## Matching a target density in MnC2O6 (P2_1/c) by varying the biaxial strain in the (001) plane

This search looks for the biaxial strain in the (001) plane that brings the density of MnC2O6 (P2_1/c) to 2.272 g/cm³, with a tolerance of 0.006 g/cm³, using PBE+D3(BJ) calculations run in VASP. The calculations are restricted to the following settings: -2.4, -1.2, 0, +1.2 and +2.4 %.

At 0 %, the starting point, the result is 2.301 g/cm³.
With the value too high, the choice of the next setting follows from the fact that stretching a crystal usually lowers its density. Accordingly, +1.2 % is tried next, and it yields 2.272 g/cm³.
The search is therefore complete after two runs.